Here's the question: at which pressure does the net spin moment per atom of SrRuO3 (cubic perovskite) reach 0.124 μB, to within 0.005 μB? We answer it with LDA calculations in GPAW 26.7.0. Before any of these calculations, the crystal structures had been relaxed with PBEsol, which is another method. Before guessing, remember that the setting can only be 0, 2.5, 5 and 10 GPa, because those are the runs we are able to do.

The first run, at 0 GPa, gives 0.137 μB. Look at where we started: an end of the range, and the value was already too high. Only one direction is left, so we go to 5 GPa, which gives 0.078 μB. Now we've bracketed it somewhere between 0 GPa and 5 GPa. The next run is at 2.5 GPa, between the two, and gives 0.112 μB. That leaves us with no match. The neighbours 0 GPa and 2.5 GPa straddle 0.124 μB without either meeting the tolerance. Closest is 2.5 GPa, with 0.112 μB. If we just draw a straight line between their results, it reaches 0.124 μB around 1.3 GPa.